Matching a wanted band gap within a set of crystals of space group P6_3mc

Which of 8 crystals of space group P6_3mc has a band gap of 3.41 eV, within 0.10 eV? We calculate the band gap one candidate at a time with PBEsol in CP2K. Structural relaxation was done beforehand, with r2SCAN.

For each candidate, the mean atomic mass is known in advance:

| candidate | mean atomic mass (u) |
|---|---|
| Ba3AlPO7 | 48 |
| HfNiGe | 103 |
| Ba3GaPO7 | 52 |
| NbNiGe | 75 |
| Ca2SiO4 | 25 |
| Ba3BPO7 | 47 |
| SiC | 20 |
| ScAuGe | 105 |

We choose candidates with one rule in mind: in earlier results for crystals of space group P6_3mc, those with a higher mean atomic mass mostly had a smaller band gap.

For Ba3GaPO7, the first crystal calculated, the band gap is 3.25 eV.

The result is below the target, which points to a crystal with a lower mean atomic mass. For Ba3AlPO7, with a mean atomic mass of 48 u, the value obtained is 3.33 eV.

The value is within the tolerance, so the search ends with this crystal after two runs.